### A target Drude plasma energy among crystals of space group P-3m1 that contain nitrogen

Among 12 crystals of space group P-3m1 that contain nitrogen, which has a Drude plasma energy of 6.5 eV? We accept a deviation of 0.1 eV. The Drude plasma energy comes from PBE calculations in VASP 6.6.1, one candidate at a time. The volume per atom of every candidate is known from earlier calculations. The table lists them.

| candidate | volume per atom (Å³) |
|---|---|
| Zr3CN2 | 12.470 |
| Ti2CrN3 | 9.323 |
| ZrNb2CN2 | 11.401 |
| Zr2NbCN2 | 11.952 |
| TiNb2CN2 | 10.583 |
| HfTi2CN2 | 10.599 |
| Zr2CrCN2 | 11.307 |
| HfNb2CN2 | 11.301 |
| Nb2VCN2 | 10.322 |
| ZrTi2N3 | 10.451 |
| Hf3CN2 | 11.978 |
| Ti2CrCN2 | 9.525 |

In crystals of space group P-3m1 that contain nitrogen, a larger volume per atom tends to come with a higher Drude plasma energy. Earlier results show this, and it steers the next pick.

We start with Ti2CrN3, which gives 5.5 eV. That is too low. So we take a crystal with a larger volume per atom: ZrTi2N3, at 10.451 Å³. It gives 6.8 eV. Assuming a straight line through the last two results, the target lies at a volume per atom of about 10.191 Å³. We pick Nb2VCN2, whose volume per atom of 10.322 Å³ is closest, and get 6.3 eV. The search stopped after three runs without a match. The guiding rule and the results place the wanted volume per atom between 10.322 Å³ and 10.451 Å³. No untried crystal lies in this interval. The closest value, 6.3 eV, belonged to Nb2VCN2.